To find the strain along [0001] under uniaxial stress that gives SiC (P6_3mc) a band gap of 2.11 eV within 0.01 eV, I ran a series of PBEsol calculations with PySCF 2.15.1. The geometry of each crystal comes from a prior relaxation with PBE. Only a fixed set of settings could be run, namely 0, +1, +2 and +3 %.

I began at 0 %, which gave 2.18 eV.

At the extreme setting used first, the result came out too high. This left settings on one side only, and the following run, at +2 %, gave 2.04 eV.

The last two runs, joined by a straight line, point to about +1.0 %. I therefore calculated at +1 % and obtained 2.11 eV.

This is within the tolerance, so the search ended there after three runs.